The task is to find the shear strain between [100] and [010] at which the band gap of Ta2O5 (Cmmm) reaches 4.52 eV, within 0.01 eV. Calculations with revPBE0 in the unnamed plane-wave code answer it. Relaxation of the structures was done first, with PBEsol. Only 0, +1.8, +3.6 and +5.4 % can be used. Other settings are not available for runs.

At 0 %, the first calculation gives 4.44 eV. No setting lies past the one used first. That first value was too low. The search can therefore move in one direction only. It moves to +3.6 %, which gives 4.52 eV. This lies within the tolerance. The search took two runs.